Sought: the biaxial strain in the (100) plane at which SiGe2C (P-4m2) has a volume per atom of 17.1 Å³, within 0.1 Å³. Calculations with optB86b-vdW in VASP. Of all settings, only -2, -1, 0, +1 and +2 % can be used for runs.

Starting at -2 %, the result is 16.1 Å³. The result is too low, and stretching a crystal usually gives it more volume. The search therefore continues with -1 %, giving 16.3 Å³. A straight line through the last two runs reaches the target at about +3.0 %. The nearest available setting, +2 %, gives 17.1 Å³. The search is complete after three runs, as this result lies within tolerance.